Pressure required for a given minimum direct gap of CS2 (rutile)

At which pressure does the minimum direct gap of CS2 (rutile) equal 2.870 eV, within 0.040 eV? AK13 calculations in VASP are used to answer this. All structures used here had previously been relaxed with HSE06+D3. Runs are available at 0, 1.5, 3 and 4.5 GPa and at no intermediate or further settings.

The first run, at 0 GPa, gives 3.563 eV.

With the first run at the edge of the range giving too high a value, the search could only move in one direction. 3 GPa was therefore used next and gave 2.865 eV. Since this is close enough to 2.870 eV, the search is complete.